Which of 15 sheets that contain bismuth has an interlayer binding energy of 0.4113 J/m², within 0.0090 J/m²? The candidates were calculated one at a time with PBE+D3(BJ) in VASP to answer this. For each candidate, the layer spacing is already known from previous calculations and is shown below.

| candidate | form | layer spacing (Å) |
|---|---|---|
| BiSbSe3 | parallel, Se over a deeper Se | 9.4669 |
| BiSbS3 | turned 180°, S over S | 10.0749 |
| Bi2S3 | turned 180°, S over S | 10.1507 |
| InBiTe2Se | parallel, Te over Se | 9.7644 |
| BiAsTeSe2 | turned 180°, Te over Se | 10.4858 |
| Bi2Te3 | parallel, Te over Te | 11.3214 |
| BiSbTe2Se | turned 180°, Te over Bi | 10.0599 |
| BiSbTe3 | turned 180°, Te over Sb | 10.2800 |
| BiSbTeSe2 | turned 180°, Se over Sb | 9.8211 |
| Bi2TeSe2 | parallel, Se over Bi | 10.0837 |
| Bi3N4 | parallel, N over Bi | 9.7167 |
| MnBi2Te4 | parallel, Te over Te | 14.5938 |
| ScBiTeSe2 | parallel, Te over Sc | 9.7826 |
| Bi2Se3 | parallel, Se over Se | 10.5524 |
| BiSbTe2S | parallel, Te over Sb | 10.0205 |

Among sheets that contain bismuth, a larger layer spacing has mostly gone along with a lower interlayer binding energy in earlier results, which served as a guide in this search.

Starting with BiSbTeSe2, the calculation yields 0.3882 J/m². As the result falls short of the target, Bi3N4, with a smaller layer spacing of 9.7167 Å, is calculated next and gives 1.1284 J/m². To bring the value down, the search moves to a larger layer spacing and takes ScBiTeSe2 (9.7826 Å), which gives 0.3757 J/m². Being too low, the result leads to InBiTe2Se, a candidate with a smaller layer spacing of 9.7644 Å. Its calculation gives 0.4097 J/m². This is the crystal the search was looking for, so no further candidates were examined.